We want to find the biaxial strain in the (110) plane that brings the maximum zone-centre phonon frequency without LO shift of Si3N4 (I-43d) to 994.1 cm⁻¹, within 5.0 cm⁻¹. The maximum zone-centre phonon frequency without LO shift is calculated with PBEsol, using VASP 6.6.1. Runs are possible at -4.5, -3, -1.5 and 0 % and at no other setting.

At 0 %, the first calculation gives 921.0 cm⁻¹. The starting setting sat at the edge of what is available, and the value it produced is too low. That leaves only settings on one side. Running -1.5 % next gives 954.0 cm⁻¹.

From the last two runs, a linear estimate places the target near -3.3 %. The run at -3 %, the nearest available setting, gives 991.2 cm⁻¹. This meets the tolerance, and no further runs are needed.